Matching a target minimum direct gap within crystals of space group Pmm2

The task is to find, among 16 crystals of space group Pmm2, one with a minimum direct gap of 2.0 eV ± 0.1 eV. The candidates are calculated one after another with r2SCAN in VASP.

Earlier calculations give the following values of volume per atom for the candidates.

| candidate | volume per atom (Å³) |
|---|---|
| KAlTeS | 32.165 |
| WSnO5 | 14.023 |
| AlIn3As2P2 | 25.550 |
| Zn2Cd2Te2SeS | 27.760 |
| SrZr2PbO6 | 14.517 |
| YTaPb2O6 | 15.635 |
| ScNbPb2O6 | 13.924 |
| Sr2TaBiO6 | 16.827 |
| KGaSO | 20.465 |
| MgHgTeSe | 31.086 |
| LiTi2AlO6 | 12.828 |
| BeCdSeS | 20.904 |
| TaPb2BiO6 | 16.907 |
| LiZr2AlO6 | 12.829 |
| Ba2HfTiO6 | 13.744 |
| ZnSnAsP | 23.860 |

For crystals of space group Pmm2, earlier results suggest that a larger volume per atom usually comes with a smaller minimum direct gap, so the choice follows that trend.

1. For KGaSO, chosen first, the result is 0.6 eV.
2. This is too low, so a crystal with a smaller volume per atom is taken next: LiTi2AlO6, with 12.828 Å³. It gives 3.4 eV.
3. From a linear estimate, the target corresponds to a volume per atom of roughly 16.646 Å³. We therefore calculate Sr2TaBiO6, whose volume per atom of 16.827 Å³ is nearest to this, and obtain 2.5 eV.
4. The result is above the target. The next candidate should have a larger volume per atom, and TaPb2BiO6 (volume per atom 16.907 Å³) gives 2.0 eV.

This matches the target of 2.0 eV within the tolerance. The crystal sought has been found.